Tuning the mean nearest-neighbour distance of MgO (P6_3/mmc) by pressure

The aim is to find the pressure that gives MgO (P6_3/mmc) a mean nearest-neighbour distance of 1.9916 Å, to within 0.0030 Å. Runs with r2SCAN in the unnamed code settle the question. Runs are available only at the following settings: 0, 4, 8, 12 and 16 GPa.

The search starts at 0 GPa, which gives 2.0117 Å. At this point the value is too high. We know that pressure usually brings the atoms closer together. Following that, the next choice is 8 GPa, and the result is 1.9753 Å.

A linear estimate from the last two runs points to about 4.4 GPa. The run is made at 4 GPa, the nearest available setting, and yields 1.9924 Å. The result lies within the tolerance, and the search is finished.